### CsSrCl3 (Cm): share of Cl replaced by Br for a specified volume per atom

For CsSrCl3 (Cm), the share of Cl replaced by Br giving a volume per atom of 39.596 Å³, within 0.300 Å³, is located through PBEsol calculations in VASP. Runs are possible only at 0, 33.3, 66.7 and 100 %.

Starting at 0 % gives 35.623 Å³. The opening run at the end of the available range fell short of the target. With one side excluded, 33.3 % is tried next. It gives 37.830 Å³. From a straight line through the last two points, the target lies near 60 %. At 66.7 %, the nearest setting, the result is 39.452 Å³. This is close enough to 39.596 Å³. The search is complete.